Picking out one of the sheets that contain selenium by its electron affinity

The question is which of 9 sheets that contain selenium has an electron affinity of 5.104 eV, within 0.040 eV. The electron affinity is calculated for one candidate at a time with rVV10 in VASP 6.6.1. Before these calculations, all structures had been relaxed with PBE+D3(BJ).

From earlier calculations, the band gap of each candidate is already known:

<table>
<tr><th>candidate</th><th>form</th><th>band gap (eV)</th></tr>
<tr><td>GaInSeS</td><td>single layer</td><td>1.224</td></tr>
<tr><td>HfSe2</td><td>2 layers</td><td>0.400</td></tr>
<tr><td>GaInSe2</td><td>2 layers</td><td>1.042</td></tr>
<tr><td>MoSe2</td><td>5 layers</td><td>0.775</td></tr>
<tr><td>ZnCd3Se4</td><td>single layer</td><td>1.851</td></tr>
<tr><td>GeSnSe4</td><td>single layer</td><td>0.151</td></tr>
<tr><td>Hf3SeS5</td><td>single layer</td><td>0.962</td></tr>
<tr><td>Hf2SeS3</td><td>2 layers</td><td>0.760</td></tr>
<tr><td>Sn3Se2S4</td><td>single layer</td><td>0.893</td></tr>
</table>

The choice of candidates is guided by earlier results for sheets that contain selenium, in which a larger band gap has mostly gone together with a smaller electron affinity.

The search begins with ZnCd3Se4, for which the electron affinity is 4.286 eV. That is too low, so the next candidate should have a band gap that is smaller: GaInSe2, with 1.042 eV. It gives 4.617 eV. The result is too low, so a crystal whose band gap is smaller comes next. That is HfSe2 (0.400 eV), which gives 5.117 eV. This is the crystal we were looking for, so the search stops here.